Candidates from 14 crystals of space group C222 are calculated one by one with MACE-MPA-0 in MACE 0.3.16 until one has a formation energy of −2.482 eV/atom within 0.100 eV/atom.

Earlier calculations give the following values of volume per atom for the candidates.

```
candidate      volume per atom (Å³)
GeC2O6                        10.77
AgAuBi8                       30.46
Cr2WSi6                       12.56
Ge2CO6                        13.38
Ti8CN3                        12.96
Zr2Ni2PtRuSi4                 14.79
Ti3SnO8                       12.40
Si2SnO6                       16.49
TiV2WGe8                      15.16
AuPdBi8                       29.61
ZrHf2SiO8                     12.90
Nb2MoSi6                      14.27
Al4Pt2W3                      15.13
Y2FeCo3B4                     11.98
```

Earlier results for crystals of space group C222 show that those with a larger volume per atom mostly have a higher formation energy, which guides the choice. AgAuBi8 comes first and gives 0.037 eV/atom. Being too high, the result calls for a smaller volume per atom. Si2SnO6, with 16.49 Å³, gives −2.452 eV/atom. The search therefore ends here, with this crystal as the one sought.